## Looking through crystals of two elements to match a required bulk modulus

Among 8 crystals of two elements, the aim was to find one with a bulk modulus of 50.2 GPa, within 3.0 GPa. Each candidate was calculated separately with optB88-vdW in SIESTA 5.4.2.

The table below lists the mean nearest-neighbour distance of each candidate, taken from earlier calculations.

| candidate | mean nearest-neighbour distance (Å) |
|---|---|
| ZrN (rock salt) | 2.303 |
| CdO (zinc blende) | 2.219 |
| TaTe4 (P4/mcc) | 2.934 |
| AlSb (zinc blende) | 2.710 |
| CdTe (zinc blende) | 2.863 |
| CdS (zinc blende) | 2.568 |
| LiBi (P4/mmm) | 3.196 |
| CdSe (zinc blende) | 2.680 |

Earlier results showed a trend for crystals of two elements: those with a larger mean nearest-neighbour distance mostly had a lower bulk modulus. This guided which candidate was tried. The first candidate was CdS, with a calculated bulk modulus of 57.6 GPa. This was too high, so a crystal with a larger mean nearest-neighbour distance was chosen next: CdSe, whose mean nearest-neighbour distance was 2.680 Å. It gave 50.2 GPa. The result was within the tolerance, so this crystal was the one looked for.